**Screening films with (110) faces by ionisation energy**

Of 11 films with (110) faces, we looked for one with an ionisation energy of 3.450 eV to within 0.100 eV, calculating the ionisation energy with PBEsol in SIESTA for one candidate at a time. Earlier calculations had given the mean nearest-neighbour distance for every candidate, as listed below.

\begin{tabular}{lrrr}
\hline
candidate & crystal structure & film & mean nearest-neighbour distance (Å) \\
\hline
Si4SeO7(110) & – & 12 Å, Se at the surface & 1.6732 \\
GaAgSe2(110) & I-42d & 4.2 Å & 2.4230 \\
ZnGeAs2(110) & I-42d & 10.2 Å & 2.4411 \\
GaCuSe2(110) & I-42d & 3.9 Å & 2.3742 \\
LuMg2ScGa2(110) & – & 9 Å, Lu at the surface & 2.7498 \\
NiS2(110) & Pa-3 & 3.9 Å & 2.1281 \\
CdF2(110) & fluorite & 3.9 Å & 2.2349 \\
BaTe(110) & rock salt & 12.3 Å & 3.3963 \\
GaSb(110) & – & 9 Å, Sb at the surface & 2.6632 \\
ZnSe(110) & zinc blende & 6.1 Å & 2.4264 \\
Si4SO7(110) & – & 12 Å, S at the surface & 1.6611 \\
\hline
\end{tabular}

The choice was guided by earlier results for films with (110) faces: a larger mean nearest-neighbour distance mostly went with a lower ionisation energy.

The first candidate was Si4SeO7(110), with an ionisation energy of 6.454 eV. This was too high, so the next candidate had a larger mean nearest-neighbour distance: LuMg2ScGa2(110), at 2.7498 Å. It gave 3.507 eV. This was the crystal being looked for, and the search ended there.